The goal is a Fermi velocity of 2.45 ×10⁵ m/s for ZrMoN2 (P-6m2), give or take 0.01 ×10⁵ m/s. The question is what biaxial strain in the (0001) plane gets there. We use PBE calculations in VASP to find out. The crystal structures were relaxed beforehand with a different method, PBEsol. Runs were possible at a fixed set of settings only. These were 0, +0.5, +1 and +1.5 %.

We start at 0 %. The result is 2.54 ×10⁵ m/s.

With +0.5 %, the value is 2.45 ×10⁵ m/s. This setting comes next because the first run, at one end of the range, gave a value that was too high. Only one side was left to try.

This is close enough to the target of 2.45 ×10⁵ m/s. The search stops after two runs.